Target: a minimum direct gap of 2.144 eV for MoTe2 (P6_3/mmc), within 0.006 eV. The setting varied is number of layers, and each run uses PBE0@PBE in GPAW. Structures come from an earlier relaxation with rVV10. Only the following settings can be calculated: 1, 2, 3 and 4 layers.

The first run, at 1 layer, gives 2.209 eV.
The first run used a setting at one end of the available range, and its value was too high. Only settings on one side therefore remain, and the next is 2 layers, which gives 2.140 eV.
That is close enough to 2.144 eV, and the search finishes here.